This memo describes a search for the biaxial strain in the (100) plane at which PdPt3Si3Ge (Pm) has a density of 11.27 g/cm³, within 0.01 g/cm³. Each run is a calculation with PBE in SIESTA. Runs are possible at -1.5, -1, -0.5 and 0 % and at no other setting.

We start at 0 %, which gives 11.13 g/cm³.

With the result too low, the choice of the next setting follows from the fact that stretching a crystal usually lowers its density. Running -0.5 % gives 11.17 g/cm³.

A linear estimate from the last two runs puts the target at about -1.75 %. We run the nearest available setting, -1.5 %, and get 11.27 g/cm³.

That result is close enough to 11.27 g/cm³, and the search stops.